We look for the strain along [110] under uniaxial stress that brings the volume per atom of Ca3Hf3Al2C2 (P-4m2) to 20.62 Å³ within 0.01 Å³, using PBE in CP2K. Only -0.5, 0, +0.5 and +1 % are available as settings for the runs.

At 0 %, the first calculation yields 20.50 Å³. The current result is too low. We use the fact that stretching a crystal usually gives it more volume and choose +1 % as the next setting. This run gives 20.62 Å³. With this run the target 20.62 Å³ is met within the tolerance. The search is complete after two runs.